Among 16 films that contain tellurium, a crystal is sought with an ionisation energy of 5.572 eV, within a tolerance of 0.040 eV. The ionisation energy of each candidate is calculated in turn with PBEsol, using GPAW 26.7.0.

The table below lists the mean nearest-neighbour distance of each candidate, taken from earlier calculations.

```
candidate          crystal structure    film  mean nearest-neighbour distance (Å)
Ge3Sn2Te3Se2(010)                 Cm   6.3 Å                                 2.65
TaBiTe4(100)                  Pmn2_1   7.8 Å                                 2.71
CaMgTe2(11-20)                  P3m1  11.8 Å                                 2.82
ZnCdTe2(110)                   I-42d   6.7 Å                                 2.62
HgTe(11-20)                 wurtzite   4.6 Å                                 2.72
Cd5Te4Se(010)                    R3m   4.5 Å                                 2.68
Zn2TeSe(11-20)                  P3m1   4.1 Å                                 2.42
Cd2TeS(11-20)                   P3m1   8.7 Å                                 2.55
ZnCd2Te3(100)                  I-4m2   6.7 Å                                 2.69
GaTlTe2(101)                  I4/mcm   7.9 Å                                 2.74
Pb3TeSe2(010)                   C2/c  13.2 Å                                 2.91
Sc2TeSe2(100)                  I-4m2   8.2 Å                                 2.60
SnPbTeSe(11-20)                  R3m   4.4 Å                                 2.80
SnPb2TeSe2(010)                 Imm2   9.3 Å                                 2.94
Cd3Te2Se(100)                  I-4m2   9.0 Å                                 2.68
ZnCd2Te2S(11-20)                P3m1   8.6 Å                                 2.54
```

The choice is guided by a trend in earlier results for films that contain tellurium: those with a larger mean nearest-neighbour distance mostly show a lower ionisation energy. The first calculation, for Ge3Sn2Te3Se2(010), gives an ionisation energy of 4.499 eV. The result lies below the target. A candidate with a smaller mean nearest-neighbour distance is therefore selected, namely Zn2TeSe(11-20), at 2.42 Å, and its calculation yields 5.793 eV. Since the value exceeds the target, the next candidate should have a larger mean nearest-neighbour distance. The choice falls on Cd2TeS(11-20) (2.55 Å), which gives 5.583 eV. This crystal thus satisfies the criterion, and the search ends here.